A target substitution energy among antimony-doped crystals

The question here is which of 14 antimony-doped crystals has a substitution energy of 2.9 eV, within 0.2 eV. The substitution energy is calculated with PBE in VASP, one candidate at a time.

Earlier calculations provide the change in volume per atom for all candidates. They are collected here.

```
candidate   crystal structure                                                              defect  change in volume (%)
GaAs              zinc blende                                          Sb-doped, cell of 32 atoms                   1.5
AlAgSeS                   R3m  Sb-doped, +3% biaxial strain in the (0001) plane, cell of 28 atoms                   1.3
Ge3N4                   I-43d                                          Sb-doped, cell of 28 atoms                   3.8
AuSn2                    Pbca                                          Sb-doped, cell of 24 atoms                   0.0
Zn5HgSe3S3               P3m1                                          Sb-doped, cell of 36 atoms                   1.8
Ga2CoO4                spinel                                          Sb-doped, cell of 28 atoms                   4.8
Mg4SiGeO8                P3m1                                          Sb-doped, cell of 28 atoms                   6.5
Pt2Ge                   P-62m                                          Sb-doped, cell of 27 atoms                   2.6
Rb2TiCl6                Fm-3m                                          Sb-doped, cell of 36 atoms                   1.9
Ag5Pb2O6                P-31m                                          Sb-doped, cell of 26 atoms                  −0.4
Zn2SiO4                 I-42d                                          Sb-doped, cell of 28 atoms                   4.6
CaLa2SnO6                 R-3                                          Sb-doped, cell of 40 atoms                   1.1
Sn2TeS3                  Ima2                                          Sb-doped, cell of 24 atoms                   0.0
CdPbTeSe                  R3m                                          Sb-doped, cell of 28 atoms                  −0.4
```

In earlier results for antimony-doped crystals, the substitution energy was mostly higher when the change in volume per atom was larger. The next candidate is chosen with this in mind.

1. We start with Sb-doped Zn2SiO4. Its substitution energy is 3.4 eV.
2. Since the result exceeds the target, the next choice is Sb-doped Ge3N4, whose change in volume per atom of 3.8 % is smaller. It yields 3.0 eV.

The result for Sb-doped Ge3N4 is 3.0 eV, which meets the target of 2.9 eV after two runs.